Target: a volume per atom of 33.627 Å³ for Cd4Te3Se (Cm), within 0.040 Å³. Setting varied: share of Cd replaced by Hg. Method: PET-OMat-S+D3(BJ) in UPET. For this question, the choice is limited to 0, 25, 50, 75 and 100 %, since those are the only settings at which runs are possible.

The first run, at 0 %, gives 33.146 Å³. We began at the edge of the range of settings, and the value fell short. The search can only continue on the remaining side, and the next candidate is 50 %, giving 33.460 Å³. A linear estimate from the last two runs puts the target near 77 %. We run at 75 %, the closest available setting, and get 33.550 Å³. Fitting a straight line to the last two runs gives about 96 %. The nearest available setting, 100 %, yields 33.759 Å³. Between the neighbouring settings 75 % and 100 % the result passes through the target of 33.627 Å³, but neither setting lands inside the tolerance. The best available is 75 %, giving 33.550 Å³. A straight-line estimate places the crossing near 84 %.